Which of the crystals that contain arsenic has the wanted maximum zone-centre phonon frequency without LO shift?

The task is to find, among 14 crystals that contain arsenic, a crystal whose maximum zone-centre phonon frequency without LO shift is 373 cm⁻¹ to within 10 cm⁻¹. I run PET-OMat-S calculations in UPET 0.3.1 for one candidate after another.

For every candidate I already know the mean atomic mass, as the following table shows.

```
candidate           mean atomic mass (u)
VMoAs2 (P3m1)                       74.2
Li6AsN (P-6m2)                      16.3
CaFe2As2 (I4/mmm)                   60.3
Nb2AsP (Imm2)                       72.9
Al4SbAs2P (Pm)                      51.3
CdSnAs2 (I-42d)                     95.2
Ga8Sb3As4N (P3m1)                   77.3
B4SbAsP2 (R3m)                      37.7
Ga2SbAs2P (Imm2)                    73.7
Ga4SbAs2P (Pm)                      72.7
Ga2In2SbAs3 (R3m)                   89.5
Nb4Bi2SbAs (Pc)                    123.3
Al3Ga3As2N4 (Pmm2)                  41.3
Ga2In2AsN3 (R3m)                    60.8
```

I choose the next candidate using a trend from earlier results: in crystals that contain arsenic, a higher mean atomic mass mostly comes with a lower maximum zone-centre phonon frequency without LO shift.

First I calculate Ga2SbAs2P, which gives 295 cm⁻¹. Too low, so the next candidate should have a lower mean atomic mass. I pick Ga2In2AsN3, with 60.8 u, which gives 613 cm⁻¹. From the last two results, a straight line suggests a mean atomic mass near 70.5 u. I take Ga4SbAs2P, the nearest of those left at 72.7 u, and obtain 321 cm⁻¹. The search ends without a match. The rule that guided it, together with the results so far, places the wanted mean atomic mass between 60.8 u and 72.7 u, and I have no untried candidate in that interval. Of the crystals I computed, Ga4SbAs2P came closest at 321 cm⁻¹.